At which share of Te replaced by Se does the formation energy of BiSb3Te6 (single layer) reach −0.1474 eV/atom, within 0.0080 eV/atom? Calculations with PBEsol in GPAW answer this. The choice of setting is limited to 0, 33.3, 50, 83.3 and 100 %.

The calculation at 50 % comes first. It gives −0.1745 eV/atom.
The value is below the target. The direction is not yet known. A second run at 83.3 % gives −0.2214 eV/atom.
Draw a straight line through the last two results. It meets the target near 31 %. So the next run is at 33.3 %, which gives −0.1475 eV/atom.
This meets the target −0.1474 eV/atom. No further runs are needed.